The pressure at which KLiSe (P4/nmm) reaches the minimum direct gap I was after

Using PBEsol in FLEUR, I looked for the pressure at which the minimum direct gap of KLiSe (P4/nmm) equals 3.166 eV to within 0.030 eV. I could only run the calculations at 0, 1.5, 3 and 4.5 GPa, so the answer has to come from those settings.

At 0 GPa, the result is 2.604 eV. Because I had started at an extreme setting and fallen short, there was only one direction left to go. I moved to 1.5 GPa and obtained 2.820 eV.

A straight line through the last two runs reaches the target at about 3.9 GPa. The nearest setting available is 4.5 GPa, and it gives 3.174 eV. This falls within the tolerance, and I stopped there.